Matching a wanted band gap within crystals that contain indium

We search 9 crystals that contain indium for a band gap of 1.38 eV, within 0.10 eV, calculating one candidate after another with r2SCAN in VASP. The crystal structures were relaxed beforehand with PBEsol, a different method from the one used here. Listed below is the known mean atomic mass for each of the candidates.

```
candidate,structure,mean atomic mass (u)
AlInCu2O4,P2/m,41.61
Sc2InN3,P3m1,41.13
Al2GaInO6,P-6m2,33.45
InSbTe2Se,Cm,114.15
Li2AlInSe4,I-4,58.95
In4Ag3Bi,Pm,123.98
AlIn5Bi6,P-4m2,154.58
Y4AlInN6,P3m1,48.46
In3AsP2,P3m1,80.22
```

Among crystals that contain indium, a higher mean atomic mass has mostly gone with a smaller band gap in earlier results. That guides which candidate we try. The first calculation, for InSbTe2Se, gives a band gap of 0.30 eV. The result falls short, so we pick In3AsP2, whose mean atomic mass is lower at 80.22 u. We get 0.67 eV. Too low. We move to a lower mean atomic mass and take Y4AlInN6, with 48.46 u, which gives 1.40 eV. The search stops with this crystal, since it is the one we were looking for.